At which share of Ca replaced by Pb does the Grüneisen parameter of CaF2 (fluorite) reach 1.770, within 0.050? Calculations with r2SCAN in VASP answer this. The available settings are 0, 25, 50, 75 and 100 %. No others can be used.

A first run at 50 % gives 1.962. This value is too high. With only one run, the direction is open. A second run at 25 % gives 1.788. The result lies within the tolerance. No further runs are needed.